We want the biaxial strain in the (0001) plane at which Si3Ge3N8 (P-6) has a band gap of 4.328 eV, to within 0.030 eV. The runs use HSE06@PBE in GPAW. Before these calculations, the structures had been relaxed with PBE. The available settings are -1.5, -0.75, 0, +0.75 and +1.5 %. There are no runs at any other setting.

The first calculation, at 0 %, yields 4.504 eV. Too high, and one run alone gives no direction. At +0.75 % the result is 4.325 eV. That meets the target of 4.328 eV within the tolerance, which ends the search.